## Finding the biaxial strain in the plane normal to [001] that gives V2AlC (P6_3/mmc) the wanted volume per atom

The question here is at which biaxial strain in the plane normal to [001] the volume per atom of V2AlC (P6_3/mmc) reaches 11.90 Å³, within 0.05 Å³. I answer it with calculations using PBE in the unnamed plane-wave code. The calculations can be set up at -3.82, -0.75, 0, +1.05 and +2.95 %, and at no other settings.

I start at -3.82 %, which gives 11.36 Å³.

So far the result is too low. It is known that stretching a crystal usually gives it more volume. That points to -0.75 % as the next setting, and it gives 11.88 Å³. This meets the target of 11.90 Å³ within the tolerance, which ends the search.